At what share of Cr replaced by Al does the band gap of Cr2CdS4 (spinel) reach 0.75 eV, to within 0.10 eV? We answer this with WC calculations in SIESTA. Before these calculations, the structures were relaxed using PBE, which is not the method used for the values here. Calculations are available only at 0, 25, 50, 75 and 100 %, so the answer has to be one of these settings.

The first run, at 50 %, gives 1.02 eV. This is too high, and a single run does not tell us which way to move, so a second run is made at 25 %. It gives 0.74 eV. With 0.74 eV at 25 %, the target of 0.75 eV is met, after two runs. For the record, interpolating between the runs gives about 25.9 % as the setting for exactly 0.75 eV.